We are looking among 12 crystals with the cubic perovskite structure that contain oxygen for one with a density of 5.388 g/cm³, give or take 0.200 g/cm³. Candidates are calculated one by one with r2SCAN in VASP 6.6.1.

For reference, the known values of mean atomic mass are:

| candidate | mean atomic mass (u) |
|---|---|
| CaSiO3 | 23.2 |
| CaGeO3 | 32.1 |
| MgMnO3 | 25.4 |
| ZrCdO3 | 50.3 |
| LaNiO3 | 49.1 |
| LuGaO3 | 58.5 |
| CaSnO3 | 41.4 |
| NaNbO3 | 32.8 |
| LaScO3 | 46.4 |
| GdGaO3 | 55.0 |
| GeSiO3 | 29.7 |
| YBO3 | 29.5 |

Among crystals with the cubic perovskite structure that contain oxygen, those with a higher mean atomic mass mostly have a higher density as well, judging by earlier results. That shapes which candidate we try.

1. First up is ZrCdO3, with a density of 6.047 g/cm³.
2. Above target, so on to LaScO3, where the mean atomic mass is lower (46.4 u). It gives 5.776 g/cm³.
3. A straight line through the last two results puts the target at a mean atomic mass of about 40.8 u. Of the crystals left, CaSnO3 comes nearest, at 41.4 u, and it gives 5.287 g/cm³.

This is the crystal we were looking for, so the search stops after three runs.